### The strain normal to the plane of MgTi2O5 (Cmcm) as a function of biaxial strain in the (001) plane

The goal is a strain normal to the plane of 1.7 % for MgTi2O5 (Cmcm), within 0.2 %. We vary the biaxial strain in the (001) plane and calculate with rigid-ion Morse in LAMMPS. Calculations are available only at -2, -1, +1 and +2 %.

The first run, at +2 %, gives -1.4 %. The current result is too low. It is known that a crystal that is stretched in a plane usually gets thinner across it. The search therefore moves to -1 %, which gives 0.8 %. Drawing a straight line through the last two results points to about -2.2 %. At the nearest setting, -2 %, the result is 1.7 %. This is within the tolerance of the target, so the search stops.